### Finding the biaxial strain in the (0001) plane at which TaNbN2 (P-6m2) reaches a target volume per atom

At which biaxial strain in the (0001) plane does the volume per atom of TaNbN2 (P-6m2) come to 10.83 Å³, within 0.03 Å³? This was determined from PBE calculations in VASP. Within this study, runs can be made at -3.6, -2.4, -1.2 and 0 % and at no other setting.

The first run, at 0 %, gives 11.04 Å³. At this stage the result was too high. It is known that stretching a crystal usually gives it more volume, so -2.4 % was chosen next, giving 10.61 Å³. Linear estimation from the last two results places the target near -1.2 %, so we ran -1.2 %, which yields 10.82 Å³. No further settings were tried, as this value falls within the tolerance. The search thus required three runs.